Which of 12 crystals that contain titanium has a formation energy of -2.90 eV/atom, to within 0.10 eV/atom? To answer this, candidates are calculated one after another with PBE in VASP 6.6.1.

Values of the mean nearest-neighbour distance from earlier calculations are listed below for all candidates.

```json
[
  {"candidate": "HfTiGe2", "structure": "Amm2", "mean nearest-neighbour distance (Å)": 2.662},
  {"candidate": "TiRu2BiO6", "structure": "R3", "mean nearest-neighbour distance (Å)": 2.029},
  {"candidate": "Gd3TiC", "structure": "Pm-3m", "mean nearest-neighbour distance (Å)": 2.711},
  {"candidate": "Li2TiCu2S4", "structure": "I-42m", "mean nearest-neighbour distance (Å)": 2.329},
  {"candidate": "TiTa3C4", "structure": "Cmmm", "mean nearest-neighbour distance (Å)": 2.217},
  {"candidate": "CaTiSO2", "structure": "P4/mmm", "mean nearest-neighbour distance (Å)": 2.213},
  {"candidate": "TiTa2Si4Ge2", "structure": "C2", "mean nearest-neighbour distance (Å)": 2.593},
  {"candidate": "TiCrC", "structure": "R3m", "mean nearest-neighbour distance (Å)": 2.009},
  {"candidate": "TiNiSn", "structure": "half-Heusler", "mean nearest-neighbour distance (Å)": 2.576},
  {"candidate": "TiSiO4", "structure": "F-43m", "mean nearest-neighbour distance (Å)": 1.662},
  {"candidate": "Ti3Cr3Al2C4", "structure": "P3m1", "mean nearest-neighbour distance (Å)": 2.158},
  {"candidate": "TiCo", "structure": "WC type", "mean nearest-neighbour distance (Å)": 2.517}
]
```

The choice of candidates is guided by earlier results for crystals that contain titanium, in which a larger mean nearest-neighbour distance mostly accompanies a higher formation energy.

Starting with TiCrC, one obtains a formation energy of -0.38 eV/atom.

The value is above the target. A smaller mean nearest-neighbour distance is therefore sought, and TiSiO4 (1.662 Å) is calculated next, giving -2.92 eV/atom.

Accordingly, this is the crystal sought, and the search is concluded.